Using PBEsol in VASP, we look for the pressure at which the static permittivity of SrCdF4 (R-3m) equals 6.60 to within 0.10. Keep in mind that calculations are available only at 0, 4, 8 and 12 GPa, so the answer has to be one of these settings.

Starting at 0 GPa, we find 8.33. Result of the first run, at an extreme setting: too high. Settings on one side are therefore excluded, and 4 GPa is run next. It gives 7.24. A straight line through the last two runs reaches the target at about 6.3 GPa. The nearest available setting is 8 GPa, which gives 6.62. The target is met within the tolerance, and the search is complete.